Finding the strain along [001] under uniaxial stress that gives Si2GeN4 (Cc) a chosen density

The strain along [001] under uniaxial stress is varied until the density of Si2GeN4 (Cc), calculated with MACE-MPA-0 in MACE, lies within 0.004 g/cm³ of 4.278 g/cm³. The choice is limited to -3, -2, -1 and 0 %, since runs are possible only there.

The first result, at 0 %, is 4.223 g/cm³.

The value so far is too low. Since stretching a crystal usually lowers its density, the next setting is -2 %, which gives 4.277 g/cm³.

This meets the target of 4.278 g/cm³ within the tolerance after two runs.